We want to find, among 13 crystals that contain sodium, one with a band gap of 3.509 eV give or take 0.200 eV. Each candidate is calculated in turn using Quantum ESPRESSO with PBEsol.

For every candidate the mean atomic mass is known in advance, as shown here.

\begin{tabular}{lr}
\hline
candidate & mean atomic mass (u) \\
\hline
Na2TeBr6 (Fm-3m) & 73 \\
NaAu2 (cubic Laves) & 139 \\
Na3LiTe2 (Pn-3m) & 55 \\
Na4ICl3 (Pm-3m) & 41 \\
NaMo2O4 (spinel) & 40 \\
NaAlH4 (P4\_2/nmc) & 9 \\
NaNbS3 (Amm2) & 42 \\
NaSn5 (P-42\_1m) & 103 \\
Na5Li3O4 (P-43m) & 17 \\
Na3TaNb2O9 (Cmmm) & 39 \\
Na2H3CO4F (P2\_1/m) & 13 \\
NaBiTe2 (R-3m) & 122 \\
K2NaAs (P6\_3/mmc) & 44 \\
\hline
\end{tabular}

The search draws on a trend seen in earlier results for crystals that contain sodium: a higher mean atomic mass mostly comes with a smaller band gap.

For Na3LiTe2, the first candidate, we get 2.177 eV. We need to go up, so we try Na5Li3O4, whose mean atomic mass of 17 u is lower. The calculation gives 2.671 eV. Too low, so we pick a candidate with a lower mean atomic mass. NaAlH4 has 9 u and gives 3.591 eV. This crystal meets the target within the tolerance. The search took three runs in total.